Searching crystals that contain indium for a target band gap

We search 10 crystals that contain indium for a band gap of 1.30 eV, allowing 0.05 eV. One candidate at a time is calculated with LDA in SIESTA. The structures used here come from an earlier relaxation with r2SCAN. For all candidates, the mean atomic mass is known in advance:

\begin{tabular}{lrr}
\hline
candidate & structure & mean atomic mass (u) \\
\hline
ZnIn4CdO8 & F-43m & 55 \\
AlIn3AsP3 & Cm & 67 \\
In2AgAu4Sn & Pmm2 & 156 \\
Na3In2CoO6 & C2/m & 38 \\
In2AsP & P4/nmm & 84 \\
Sc3InO6 & Cm & 35 \\
AlInP2 & R3m & 51 \\
YAlInN3 & Imm2 & 45 \\
GaIn2Te3 & C2/m & 114 \\
Ga3In5Ir4 & P-43m & 129 \\
\hline
\end{tabular}

The choice of candidate rests on a trend from earlier results for crystals that contain indium. Those with a higher mean atomic mass mostly show a smaller band gap.

The calculation for ZnIn4CdO8, the first candidate, gives 1.05 eV.

The value falls short of the target. A crystal with a lower mean atomic mass is next, YAlInN3 with 45 u, and it gives 1.29 eV.

This is the crystal sought. It was found after two runs.